Candidates are drawn from 8 crystals of space group P4_2/mmc, and for each in turn the elastic constant C13 is calculated with PBE in VASP. The aim is a value of 21 GPa, within 4 GPa. The mean nearest-neighbour distance of each candidate is known from earlier calculations and is listed below.

| candidate | mean nearest-neighbour distance (Å) |
|---|---|
| PdO | 2.052 |
| SrInN | 2.390 |
| SrAgN | 2.277 |
| NiCu2O3 | 1.928 |
| SrLiN | 2.193 |
| SrHgN | 2.389 |
| LiPbN | 2.155 |
| PdS | 2.344 |

Among crystals of space group P4_2/mmc, a larger mean nearest-neighbour distance has mostly gone with a lower elastic constant C13 in earlier results, and the choice is guided by this.

1. PdS is taken first. Its elastic constant C13 is 93 GPa.
2. The value lies above the target, so SrInN, whose mean nearest-neighbour distance of 2.390 Å is larger, is calculated next, giving 21 GPa.

As the value meets the target of 21 GPa within the tolerance, the search ends with this crystal.